The exercise asked at which thickness of a film with (010) faces the band gap of ZnCdHgTe3 (Imm2) reached 1.55 eV, within 0.03 eV. Calculations with PBE in the unnamed plane-wave code were used to answer it. The available settings were 4.6, 6.9, 9.2 and 11.4 Å, and no calculations were made between or beyond them.

A first run was made at 9.2 Å. It gave 1.07 eV.

Too low, but one run alone did not reveal which way to move. A run at 4.6 Å followed and gave 1.54 eV.

The result was close enough to 1.55 eV, within the tolerance, and the search stopped here.